The task is to find, among 9 crystals that contain palladium, one with a minimum direct gap of 0.292 eV within 0.040 eV. Candidates are calculated one after another using PBEsol in VASP 6.6.1.

From previous calculations we already know the mean nearest-neighbour distance of each candidate. These values are collected in the following table.

```
candidate,mean nearest-neighbour distance (Å)
ZnPdP4 (Pc),2.2506
Rb2PdF6 (Fm-3m),2.1641
PdP2 (C2/c),2.2505
ScPdAs (half-Heusler),2.6226
Y2Pd2BiSb (R3m),2.8132
Cs4NiPdAs4 (C2/m),2.8120
Y2Pd2SiTe (R3m),2.6960
Cs4NiPdBi4 (C2/m),3.0077
K2PdO2 (Immm),2.2585
```

Among crystals that contain palladium, a larger mean nearest-neighbour distance has mostly gone with a smaller minimum direct gap in earlier results. This helps us decide which candidate to try. The first candidate is ScPdAs, whose minimum direct gap comes out at 0.652 eV. This is too high, so the next candidate should have a larger mean nearest-neighbour distance: Cs4NiPdAs4, with 2.8120 Å. It gives 0.648 eV. The value lies above the target, and the next choice is therefore Cs4NiPdBi4, with a larger mean nearest-neighbour distance of 3.0077 Å. Its result is 0.280 eV. This crystal meets the requirement, so no further candidates need to be checked.